The aim is the pressure giving Nb (bcc) a volume per atom of 17.007 Å³, within 0.060 Å³, found by EAM calculations in LAMMPS. Values exist only at 0, 3, 6, 9 and 12 GPa, with no intermediate settings.

The search starts at 0 GPa, with 18.098 Å³. The result is too high, and because pressure lowers the volume per atom, the correction points toward 3 GPa. The run there gives 17.774 Å³. A linear estimate places the target at about 10.1 GPa. The run at the nearest setting, 9 GPa, yields 17.216 Å³. By a straight line through the two latest runs, the target lies at about 11.2 GPa, so 12 GPa is next, giving 16.970 Å³. The target of 17.007 Å³ is thus met within the tolerance.